Calculations with PBE in VASP 6.6.1 were used to find at which share of Li replaced by Na the lattice parameter b of LiC (Immm) came to 4.8396 Å, within 0.0300 Å. The settings open to the runs were limited to 0, 25, 50, 75 and 100 %.

The first run, at 100 %, gave 5.4323 Å. Because the first run had already used an extreme setting and its value was too high, the search could only move in one direction. The next run used 50 %, which gave 5.0798 Å. A linear estimate from the last two runs put the target at about 16 %, so the next run was at 25 %, the closest setting available. It gave 4.9791 Å. The last step went the right way but not far enough, so the next run was at 0 %, further on. It gave 4.8292 Å. Since this lay within the tolerance, the search was complete.